## Data on KF (rock salt): band gap versus pressure

At which pressure does the band gap of KF (rock salt) come to 10.3 eV, within 0.1 eV? The question was answered with G0W0@PBE calculations carried out in VASP. Each structure entered these calculations after a prior relaxation with PBEsol. Runs are available at 0, 5, 10 and 15 GPa and at no other settings, which means the setting in question can only be one of these.

Starting at 0 GPa, the calculation gives 9.9 eV. The first run sat at one end of the available settings, and its value came out too low. That left settings on one side only, so the search moved to 10 GPa, which gave 10.9 eV. From a straight line through the last two runs, the target should be reached at about 4.0 GPa. The next run is therefore made at 5 GPa, the nearest setting available, and gives 10.5 eV. Here the search stops short of success: the target 10.3 eV lies between the results for 0 GPa and 5 GPa, with no setting in between, and neither result is within the tolerance. The closer one is 5 GPa, at 10.5 eV, and linear interpolation suggests about 3.3 GPa.

Taken together, the runs described above are summarized below in the order of their execution.

```
pressure (GPa),band gap (eV)
0,9.9
10,10.9
5,10.5
```